Finding the wanted longitudinal speed of sound among crystals of space group Cm

Which of 12 crystals of space group Cm has a longitudinal speed of sound of 9.403 km/s, within 0.100 km/s? We calculate the longitudinal speed of sound for one candidate at a time with SevenNet-l3i5 in SevenNet 0.13.0.

The mean atomic mass of every candidate is already known and is listed below.

| candidate | mean atomic mass (u) |
|---|---|
| Cd2Cu2SeS3 | 65.9 |
| Mg4Zn3O7 | 29.0 |
| Mg2Zn3CdO6 | 37.8 |
| SnSiO3 | 39.0 |
| Sc4AlGa3In2N10 | 39.3 |
| Ga2In2SbP3 | 73.0 |
| Mg2TiSiO6 | 22.1 |
| Si5SnC6 | 27.6 |
| ZrHf3O8 | 62.9 |
| AlGa4SbAs2P2 | 63.9 |
| Y4AlGaN6 | 44.7 |
| Cd4TeSeS2 | 90.0 |

Earlier results for crystals of space group Cm show that those with a higher mean atomic mass mostly have a lower longitudinal speed of sound. This guides the choice of the next candidate.

1. The search begins with Mg2Zn3CdO6, which gives 5.859 km/s.
2. We need a higher value and therefore a lower mean atomic mass. The next candidate, Si5SnC6 (27.6 u), yields 9.392 km/s.

This crystal is the one that was looked for, and the search ends.